Selection among crystals that contain tungsten by mean nearest-neighbour distance

Calculations with r2SCAN+D3(BJ) in the unnamed plane-wave code are used to find, among 11 crystals that contain tungsten, one with a mean nearest-neighbour distance of 1.796 Å within 0.020 Å. Each calculation treats a single candidate.

Known values of the mean atomic mass for the candidates are as follows.

| candidate | structure | mean atomic mass (u) |
|---|---|---|
| W2SeS3 | P3m1 | 90.5 |
| W2Se3S | P3m1 | 106.1 |
| W2N3 | P6_3/mmc | 81.9 |
| NbWS4 | P-6m2 | 67.5 |
| TaWMoS6 | Cm | 72.6 |
| NaWO3 | cubic perovskite | 51.0 |
| TaWAs2Cl2 | P-6m2 | 97.6 |
| TiW2SnS8 | C2/m | 65.9 |
| TiWS4 | Imma | 60.0 |
| W2MoSeS5 | Cm | 78.1 |
| HfW2O8 | P-3m1 | 61.3 |

The selection relies on a trend found earlier for crystals that contain tungsten: a higher mean atomic mass mostly accompanies a larger mean nearest-neighbour distance. For W2N3, the first candidate, the calculation gives 2.045 Å. The value lies above the target. Choosing a lower mean atomic mass, the next candidate is HfW2O8 at 61.3 u, giving 1.791 Å. The crystal sought has thereby been found, after two runs in total.